Using SevenNet-l3i5 in SevenNet 0.13.0, I search for the pressure that gives SiC (zinc blende) a density of 3.20 g/cm³, with a tolerance of 0.01 g/cm³. Calculations can be run at 0, 2, 4 and 6 GPa, but not at values in between or beyond these.

At 0 GPa, the first calculation yields 3.17 g/cm³.
So far the result has been too low. Pressure raises the density, which is why I chose 4 GPa for the next run. The result was 3.23 g/cm³.
A straight line through the last two runs reaches the target at about 2.0 GPa. The nearest available setting is 2 GPa, which gives 3.20 g/cm³.
The run at 2 GPa meets the target of 3.20 g/cm³ with 3.20 g/cm³, after three runs in total.